Finding a crystal with a chosen surface energy among films with (11-20) faces

Our question: which of 14 films with (11-20) faces has a surface energy of 0.816 J/m², within 0.100 J/m²? We calculate the surface energy for one candidate at a time, with PET-MAD-S 1.6 in UPET. Each candidate's mean nearest-neighbour distance is known from earlier calculations. The table lists them.

```
candidate          crystal structure    film  mean nearest-neighbour distance (Å)
MgHgTeSe(11-20)                 P3m1   8.9 Å                                 2.62
CoPtO2(11-20)                   R-3m   5.6 Å                                 1.88
ZrSiC2(11-20)                 P6_3mc   8.2 Å                                 1.92
AlInSbP(11-20)                  P3m1   4.3 Å                                 2.44
CaAl2Si2(11-20)                P-3m1   6.2 Å                                 2.58
ZnHgTeSe(11-20)                 P3m1  12.9 Å                                 2.53
GaInP2(11-20)                    R3m   6.1 Å                                 2.39
TiNbC2(11-20)                   R-3m   7.7 Å                                 2.12
ZrHfCN(11-20)                   P3m1   8.0 Å                                 2.19
TaNbC(11-20)                    P3m1   7.8 Å                                 2.12
Al2GaSbAs2(11-20)               P3m1   8.4 Å                                 2.48
Zn3BeSeS3(11-20)                 R3m   3.8 Å                                 2.18
Ga2In2As3P(11-20)                R3m   8.2 Å                                 2.46
GaBP2(11-20)                    P3m1   5.3 Å                                 2.02
```

Here a rule from films with (11-20) faces helps. As the mean nearest-neighbour distance goes up, the surface energy mostly goes down in these crystals. We choose accordingly.

Our first calculation is for Ga2In2As3P(11-20). It gives 0.553 J/m². With the result below the target, the search moved to GaInP2(11-20), whose mean nearest-neighbour distance is smaller at 2.39 Å, and obtained 0.789 J/m². That does it. GaInP2(11-20) gives 0.789 J/m² and meets the target of 0.816 J/m², after two runs.